This search sought the strain along [001] under uniaxial stress giving MnFeCo2Ni4 (Pmm2) a mean nearest-neighbour distance of 2.503 Å, within 0.001 Å. All runs used MEAM with LAMMPS 22 Jul 2025. Runs were possible only at -0.5, 0, +0.5 and +1 %.

Run 1 was made at 0 % and gave 2.501 Å. Since the result was too low and the direction was not yet known, a run at +0.5 % was added. It returned 2.498 Å. A linear estimate from the last two runs put the target near −0.33 %. The run at −0.5 %, the closest setting available, gave 2.503 Å. This was within the tolerance, and the search for 2.503 Å ended after three runs.